## Screening crystals with the zinc-blende structure for a target elastic constant C12

Target: an elastic constant C12 of 25.39 GPa, within 0.90 GPa, among 10 crystals with the zinc-blende structure. Each candidate is calculated in turn with r2SCAN in GPAW. Each candidate's volume per atom, as obtained in earlier calculations, is given in the table.

| candidate | volume per atom (Å³) |
|---|---|
| HgS | 26.3 |
| CaTe | 44.5 |
| BeSe | 17.3 |
| HgSe | 29.8 |
| AlAs | 22.9 |
| ZnSe | 22.6 |
| CdTe | 35.0 |
| InSb | 35.0 |
| GaSb | 28.7 |
| ZnO | 11.8 |

In crystals with the zinc-blende structure, earlier results link a larger volume per atom mostly to a lower elastic constant C12. This trend guides which candidate comes next.

First, HgS is calculated: 53.08 GPa. Since the value exceeds the target, InSb follows, with a larger volume per atom (35.0 Å³) and a result of 34.52 GPa. The result is too high. Next is CaTe, whose volume per atom is larger (44.5 Å³), giving 25.85 GPa. The result meets the target of 25.39 GPa within tolerance, and the search ends with this crystal after three runs.